### Picking out one of the films that contain indium with a given ionisation energy

Which of these 13 films that contain indium has an ionisation energy of 5.9 eV, give or take 0.1 eV? We go through them one by one, computing the ionisation energy with HSE06@PBE in GPAW. The crystal structures were relaxed beforehand with PBE, and these calculations start from those structures.

To start with, this is the band gap of each candidate from earlier calculations:

| candidate | crystal structure | film | band gap (eV) |
|---|---|---|---|
| AlGaInP3(010) | Imm2 | 4.0 Å | 2.46 |
| InAgS2(110) | I-42d | 6.3 Å | 2.46 |
| AlGaIn2As4(010) | Cm | 10.5 Å | 1.41 |
| Ga3InO6(0001) | – | 9 Å, In at the surface | 3.26 |
| In2BiSb(110) | – | 9 Å, Bi at the surface | 0.98 |
| Al2InSb3(11-20) | P3m1 | 9.0 Å | 1.36 |
| InAlSb2(11-20) | R3m | 11.4 Å | 1.11 |
| Ga2In3As2P3(010) | Cm | 8.3 Å | 1.78 |
| In2SeS(100) | Pmn2_1 | 8.2 Å | 2.05 |
| In2AsP(110) | – | 8 Å, As at the surface | 1.64 |
| Al5In2N7(11-20) | – | 11 Å, In at the surface | 2.20 |
| AlIn4P5(100) | I-4 | 18.5 Å | 1.63 |
| AlInP2(11-20) | R3m | 4.0 Å | 2.80 |

We lean on earlier results for films that contain indium here, which show that those with a larger band gap mostly also have a higher ionisation energy.

We start with Ga3InO6(0001), and its ionisation energy comes out as 6.7 eV. The result is too high, so a crystal with a smaller band gap comes next: AlGaInP3(010), with a band gap of 2.46 eV. It gives 6.0 eV. With that result, close to 5.9 eV, this crystal is the one the search was looking for.